## InSbTeSe2 (R3m): setting the minimum direct gap by means of biaxial strain in the (0001) plane

The question addressed here is which biaxial strain in the (0001) plane gives InSbTeSe2 (R3m) a minimum direct gap of 0.543 eV, with a tolerance of 0.006 eV. The answer is obtained from GLLB-SC calculations in GPAW 26.7.0. Prior to these calculations, all structures were relaxed with PBE+D3(BJ). The set of admissible settings is restricted to -2, -1, 0, +1 and +2 %.

An initial calculation at 0 % yields 0.500 eV. As the value is too low and its dependence on the setting is not yet known, the next run is made at +2 %, with the result 0.540 eV. As this lies within the tolerance, the search terminates here.